To find out at which share of Se replaced by S the lattice parameter c of BiSbTe2Se (R3m) equals 10.11 Å within 0.01 Å, a series of PBE+D3(BJ) runs was made in Quantum ESPRESSO 7.5. Runs exist for 0, 33.3, 66.7 and 100 % and for no other settings.

The search begins at 66.7 %, with a result of 10.03 Å.

Too low so far. To see which way the value moves, we add a run at 0 %, which gives 10.11 Å. It is within the tolerance, so the search is done after two runs.